Suppose we want the lattice parameter a of Pd (fcc) to be 3.984 Å, give or take 0.002 Å. What share of Pd replaced by Cu is needed? Calculations with GFN1-xTB, using tblite, will tell us. You cannot pick any setting you like, though. A run can be carried out at 0, 3.7, 6.25 and 12.5 % only.

A first run at 12.5 % returns 3.954 Å. Because the first run was already at an extreme setting and came out too low, only settings in the other direction remain. We therefore move to 3.7 %, which gives 3.976 Å.

If we draw a straight line through the last two results, it meets the target at roughly 0.5 %. We therefore run at 0 %, the closest available setting, and get 3.985 Å. This is near enough to 3.984 Å, so we stop after three runs.